# Finding the shear strain between [100] and [010] that gives MnCrCdO4 (C2/c) a target minimum direct gap

We determine the shear strain between [100] and [010] at which MnCrCdO4 (C2/c) has a minimum direct gap of 0.53 eV. The tolerance is 0.01 eV. Calculations use PBEsol as implemented in VASP 6.6.1. Calculations are available only at 0, +1.8, +3.6 and +5.4 %.

The initial setting is +1.8 %. It yields 0.57 eV. The result lies above the target. A second run at 0 % is needed to find the direction. It yields 0.61 eV.

The last two runs define a straight line. This line meets the target at about +3.6 %. We use +3.6 %, the nearest available setting, and obtain 0.52 eV. With this result inside the tolerance, the search stops.